**Finding the strain along [010] under uniaxial stress that gives WMo3 (Cmmm) a prescribed volume per atom**

The question to be answered is at which strain along [010] under uniaxial stress the volume per atom of WMo3 (Cmmm) reaches 15.431 Å³, within 0.010 Å³. It is answered by calculations with PBEsol in GPAW 26.7.0. Only a limited set of settings is available for the calculations, namely -4.5, -3, -1.5 and 0 %.

At -4.5 %, the calculation yields 15.187 Å³. The next setting is fixed by the observation that stretching a crystal usually gives it more volume. As the present value is too low, the run is made at -1.5 %. It gives 15.344 Å³. The linear estimate from the last two runs is about +0.2 %. Since 0 % is the nearest available setting, it is chosen, and it gives 15.426 Å³. Since this lies within the tolerance, no further run is needed.